AgInTe2 (I-42d): adjusting pressure to reach a given density

Target: a density of 6.184 g/cm³ for AgInTe2 (I-42d), to within 0.030 g/cm³, by varying the pressure. Calculations were done with MACE-MPA-0 in MACE. The settings open to us are limited to 0, 1, 2, 3 and 4 GPa.

Starting at 0 GPa, we obtain 5.654 g/cm³. The current value is too low. As pressure raises the density, 1 GPa is the sensible next step, and it gives 5.803 g/cm³. Drawing a straight line through the last two results suggests about 3.6 GPa. The nearest setting we can use is 4 GPa, giving 6.171 g/cm³. That is within the tolerance of the target, so the search stops here.